Among 10 crystals of space group P6/mmm, a crystal is sought whose density lies within 0.20 g/cm³ of 2.51 g/cm³. The density is obtained candidate by candidate from PBE calculations in VASP.

The mean atomic mass of each candidate is already known and is listed in the following table.

```
candidate,mean atomic mass (u)
Dy3O2,103.90
Pd4B,87.30
LuBeSi4,49.39
Mg3ZrN3,29.45
Cs3Sc2Hf,111.19
Sr3Zn2H,65.77
Sc2SbAs,71.65
TiIn4,101.43
Ta2AuP3,108.63
K2HfSe3,82.27
```

For crystals of space group P6/mmm, a higher mean atomic mass has mostly been accompanied by a higher density in earlier results. This relation is used to direct the search. The first candidate is Sc2SbAs, whose density comes out as 4.19 g/cm³. As the value is too high, the search moved to a lower mean atomic mass, taking LuBeSi4 (49.39 u). The outcome was 2.54 g/cm³. This crystal is therefore the one sought, and the search is concluded after two runs.